Which of 9 crystals that contain tin reaches a formation energy of -1.4742 eV/atom, within 0.0800 eV/atom? Each candidate is calculated in turn with r2SCAN in the unnamed code. The volume per atom of each candidate, known from earlier calculations, is listed below.

| candidate | volume per atom (Å³) |
|---|---|
| InCuSn2 (P4/mmm) | 22.668 |
| SiGe2SnO8 (Immm) | 9.634 |
| Si2Ge2Sn (R3m) | 23.958 |
| SnO2 (P3_221) | 16.728 |
| Ge3Sn (P-6m2) | 25.828 |
| Ba4MgCdSn2 (R-3m) | 38.488 |
| TiSnPb2O6 (Fm-3m) | 12.853 |
| NiAgPd4Sn2 (Pmmm) | 15.838 |
| SiGe3Sn2 (Cmc2_1) | 25.904 |

Since earlier results for crystals that contain tin mostly pair a larger volume per atom with a higher formation energy, the search is steered accordingly.

1. The first candidate is TiSnPb2O6, with a formation energy of -2.0465 eV/atom.
2. Since the result is too low, SnO2 is taken next, with its larger volume per atom of 16.728 Å³. It gives -1.4494 eV/atom.

With this value inside the tolerance, the search is complete after two runs.